**SrInGe (Pnma): setting the volume per atom through the choice of strain along [100] under uniaxial stress**

To find the strain along [100] under uniaxial stress at which SrInGe (Pnma) has a volume per atom of 26.344 Å³ (within 0.020 Å³), I ran a series of PBEsol calculations in GPAW 26.7.0. The available settings are limited to 0, +1, +2 and +3 %, so the answer has to be taken from among these.

At 0 %, the calculation gives 26.174 Å³. Because stretching a crystal usually gives it more volume, and the current value is too low, the appropriate next step is +1 %. The run there gives 26.333 Å³. That is close enough to the target of 26.344 Å³, and the search concludes after two runs.